For Sr3Ru2O7 (I4/mmm), the question was at which strain along [001] under uniaxial stress its volume per atom would equal 12.766 Å³, within 0.010 Å³. It was answered with PBEsol calculations run in VASP 6.6.1. The settings open to the runs were limited to -3.6, -2.4, -1.2 and 0 %.

The first run, at 0 %, gave 12.879 Å³.

At this point the result was too high. It is known that stretching a crystal usually gives it more volume, so the search moved to −1.2 %. This gave 12.840 Å³.

From the last two runs, a linear estimate placed the target near −3.5 %. The closest setting that could be used was −3.6 %, where the value was 12.688 Å³.

The straight line through the two latest points met the target at about −2.4 %. At −2.4 %, the nearest available setting, the result was 12.771 Å³.

That value was close enough to 12.766 Å³, and the search stopped there, having taken four runs.